The goal is to find which of 12 films that contain aluminium has an ionisation energy of 6.695 eV, within 0.080 eV. The ionisation energy is calculated with PBEsol in VASP 6.6.1, one candidate at a time. Earlier calculations provide the band gap of all candidates. These values are listed below.

| candidate | crystal structure | film | band gap (eV) |
|---|---|---|---|
| Al3In2As3P2(11-20) | R3m | 4.1 Å | 1.84 |
| Al2GaN3(11-20) | P3m1 | 9.4 Å | 2.22 |
| Al6Sb3AsP2(010) | Cm | 18.6 Å | 0.34 |
| Zn7Al7Sb2P5S7(11-20) | – | 13 Å, Sb at the surface | 1.46 |
| Al2In3Sb4As(11-20) | R3m | 6.7 Å | 0.18 |
| ScZnAlO4(11-20) | R3m | 4.8 Å | 2.89 |
| AlInO3(100) | C2/m | 12.6 Å | 2.54 |
| Al3P2N(11-20) | P3m1 | 7.2 Å | 1.50 |
| LiAlS2(11-20) | P3m1 | 11.3 Å | 2.37 |
| AlIn2SbAs2(010) | Imm2 | 8.6 Å | 0.66 |
| AlGaO3(110) | C2/m | 5.8 Å | 3.03 |
| Al3Ga2InN6(010) | Cm | 14.4 Å | 2.13 |

Earlier results for films that contain aluminium show a trend. Those with a larger band gap mostly have a higher ionisation energy. We use this to guide the choice. I started with AlIn2SbAs2(010). The calculation gives 4.698 eV. The value lies below the target. A crystal with a larger band gap is therefore next. This is AlGaO3(110), at 3.03 eV. The result is 7.120 eV. Following a linear estimate, the target should lie at a band gap of about 2.61 eV. No remaining crystal is closer to this than AlInO3(100), at 2.54 eV. Its result is 6.704 eV. The target of 6.695 eV is met within the tolerance. The search over crystals took three runs.